For Si (I-43m), runs with PET-OMAD-S in UPET 0.3.1 were used to locate the pressure that gives a lattice parameter a of 9.976 Å ± 0.004 Å. Calculations are available only at the following settings: 0, 0.5, 1, 1.5 and 2 GPa.

The search begins at 1 GPa, where the result is 9.998 Å.

As pressure usually shortens the lattice parameters, and the value obtained so far was too high, the search continued with 1.5 GPa. The result was 9.979 Å. This is within the tolerance, and the search ends here.